Zn2CdSe3 (P3m1): finding the share of Se replaced by Te that gives a chosen lattice parameter a

The aim here is to find the share of Se replaced by Te that gives Zn2CdSe3 (P3m1) a lattice parameter a of 4.2585 Å, within 0.0200 Å. I ran the calculations with PBE in GPAW. The settings are limited to 0, 33.3, 66.7 and 100 %, so any run has to use one of them.

The search began at 100 %, with a result of 4.4545 Å.

Starting from the extreme setting gave a result above the target, so there was only one direction left to go. I moved to 66.7 %, and the result was 4.3539 Å.

A linear estimate from the last two runs points to about 35 %. I used 33.3 %, the closest available setting, and it gave 4.2640 Å.

Since this lies within the tolerance, no further runs were needed. The search took three runs in total.

For reference, here are all of these runs in the order they were carried out.

```
share replaced (%)   a (Å)
100                 4.4545
66.7                4.3539
33.3                4.2640
```